Which of the crystals of three elements reaches the wanted minimum direct gap

Out of 10 crystals of three elements, one with a minimum direct gap of 1.4 eV is sought, within 0.1 eV. Each candidate is calculated in turn with PBEsol in CP2K 2026.2. The structures come from an earlier relaxation with r2SCAN. The known mean atomic masses of the candidates are listed below.

```
candidate  structure  mean atomic mass (u)
Lu2Ti2O7       Fd-3m                    51
TiC3O8            C2                    18
InPO4       I4_1/amd                    35
CaZn2P2        P-3m1                    47
Sc5GaN6         Amm2                    32
Mg3HgS4         P3m1                    50
CdSiO3          C2/m                    38
Nb2SnO6        P-3m1                    45
Li5NCl2         R-3m                    15
NaAuBr2         R-3m                    95
```

The search relies on a trend seen in earlier results for crystals of three elements. Those with a higher mean atomic mass mostly have a smaller minimum direct gap. For a start, CaZn2P2 is taken. Its minimum direct gap is 1.0 eV. The value lies below the target, so the next candidate needs a lower mean atomic mass. InPO4, with 35 u, gives 3.0 eV. The last two results, on a straight line, point to a mean atomic mass of about 45 u. Among those left, Nb2SnO6 is closest with 45 u. Its result is 1.3 eV. This crystal is the one that was looked for, and the search ends after three runs.